Search among crystals of space group Pmmm that contain nickel for a prescribed formation energy

The search covers 13 crystals of space group Pmmm that contain nickel, with the aim of finding a formation energy of -0.06 eV/atom (tolerance 0.01 eV/atom). Candidates were calculated one after another with MACE-MPA-0 in MACE.

The candidates and their volumes per atom, as obtained in earlier calculations, are as follows.

```
candidate    volume per atom (Å³)
Fe3Ni8Pt                   11.642
CoNiPtRu                   12.992
Fe2CoNi                    11.479
Ni7Cu4PdSn4                13.664
MnFe3Ni5Pt3                12.770
Fe2CoNi3Pt2                12.577
FeNi2Pt3                   13.619
NiCuPd4Sn2                 15.687
Ni2CuIr                    12.191
Mn2Fe3Ni7                  11.475
FeNiPt2                    13.741
Co3Ni2Ru                   11.578
MnNi3                      11.450
```

The choice of candidates relied on earlier results for crystals of space group Pmmm that contain nickel, in which the formation energy is mostly lower where the volume per atom is larger.

The first candidate is FeNiPt2, with a formation energy of -0.20 eV/atom. This is below the target, so a crystal with a smaller volume per atom was chosen next: Fe2CoNi3Pt2, whose volume per atom is 12.577 Å³. It gives -0.15 eV/atom. The value lies below the target. Fe3Ni8Pt, whose volume per atom is smaller at 11.642 Å³, was calculated next and gives -0.11 eV/atom. Too low. Moving to a smaller volume per atom, the next candidate is MnNi3 (11.450 Å³), which yields -0.05 eV/atom. This crystal is the one sought, and the search ends after four runs.